**Searching crystals that contain selenium for a target minimum direct gap**

Goal: a minimum direct gap of 1.3 eV ± 0.1 eV among 12 crystals that contain selenium. Candidates are calculated one by one (revPBE, GPAW). Each structure was first relaxed with PBE.

Candidates with their known mean atomic mass:

| candidate | structure | mean atomic mass (u) |
|---|---|---|
| MgZn3SeS3 | Pm | 49 |
| Zn2Cd2TeSe3 | Pmm2 | 90 |
| Mg3Se2S | P3m1 | 44 |
| Zn2SeS | P-4m2 | 60 |
| ZnPbSeS | Pmm2 | 96 |
| ZnPtSe2 | C2/m | 105 |
| Zr3HfSe8 | P-4m2 | 90 |
| Cd3Sn3Se5S | P3m1 | 93 |
| Zn6TeSe5 | P3m1 | 76 |
| Sb4Te5Se | C2/m | 120 |
| MgZnCd2Se4 | I-4 | 79 |
| Mg3Zn2CdSe6 | P3m1 | 66 |

Among crystals that contain selenium, a higher mean atomic mass has mostly gone with a smaller minimum direct gap in earlier results, and the choice follows this.

The first candidate is Zn2SeS, with a minimum direct gap of 1.6 eV.

The result is too high. Mg3Zn2CdSe6, with the higher mean atomic mass of 66 u, follows and gives 1.3 eV.

The result meets 1.3 eV within the tolerance, and this crystal is the one looked for.